I ask which of 14 crystals that contain boron has a minimum direct gap of 4.930 eV, within 0.300 eV, and calculate the minimum direct gap for one candidate at a time with PBEsol+D3(BJ) in GPAW 26.7.0. Before these calculations I relaxed the crystal structures with a different method, PBEsol. Known beforehand is the mean atomic mass of each candidate. It is listed here.

| candidate | mean atomic mass (u) |
|---|---|
| BN (zinc blende) | 12.4 |
| Al2BAs2P (P3m1) | 40.9 |
| BP (zinc blende) | 20.9 |
| AlBN2 (P3m1) | 16.5 |
| B3Sb2As (Imm2) | 58.5 |
| Al3GaB2N6 (P31m) | 21.4 |
| B3SbAsP (Imm2) | 43.3 |
| Al3GaB2P6 (P31m) | 29.8 |
| Al3GaB2As6 (P31m) | 51.8 |
| B6As (R-3m) | 20.0 |
| Al2In2BAs5 (Cm) | 66.9 |
| LiGeBO4 (I-4) | 22.1 |
| LiSiBO4 (I-4) | 15.7 |
| B3Sb2P (P3m1) | 51.2 |

Among crystals that contain boron, a higher mean atomic mass has mostly gone with a smaller minimum direct gap in earlier results. I let this guide which candidate to try.

1. For Al3GaB2As6, the first candidate, the result is 0.548 eV.
2. Too low. I therefore pick LiGeBO4, whose mean atomic mass is lower at 22.1 u, and obtain 5.031 eV.

With this result the crystal matches the target, and I stop.